Searching crystals that contain platinum for a chosen maximum zone-centre phonon frequency without LO shift

We ask which of 11 crystals that contain platinum has a maximum zone-centre phonon frequency without LO shift of 416.0 cm⁻¹, within 8.0 cm⁻¹. The maximum zone-centre phonon frequency without LO shift is calculated with PET-OMAD-S in UPET 0.3.1, one candidate at a time.

For each candidate, the table below lists the mean nearest-neighbour distance obtained in earlier calculations.

| candidate | mean nearest-neighbour distance (Å) |
|---|---|
| Pt6GeSb (I4mm) | 2.721 |
| TiPtSi2 (P2_1/m) | 2.455 |
| AgPtRu3 (R3m) | 2.635 |
| PdPt2IrSi4 (Pm) | 2.407 |
| ZrPtGe2 (Pmn2_1) | 2.583 |
| PtIrMo6 (Pm-3) | 2.538 |
| Zn3Ga3Pt4 (P2/m) | 2.514 |
| AgPtW2 (Pmm2) | 2.719 |
| ZnAl2Pt (P-3m1) | 2.526 |
| BaGa3Pt (I4mm) | 2.698 |
| GaPt6As (P4/mmm) | 2.753 |

Earlier results give a useful pointer here: among crystals that contain platinum, those with a larger mean nearest-neighbour distance tend, in most cases, to have a lower maximum zone-centre phonon frequency without LO shift.

The first candidate is Pt6GeSb, and its maximum zone-centre phonon frequency without LO shift comes out as 179.6 cm⁻¹.

Being below the target, this result leads us to PdPt2IrSi4, which has a smaller mean nearest-neighbour distance of 2.407 Å. The calculation returns 415.5 cm⁻¹.

That crystal meets the target within the tolerance, so the search concludes here, having taken two runs.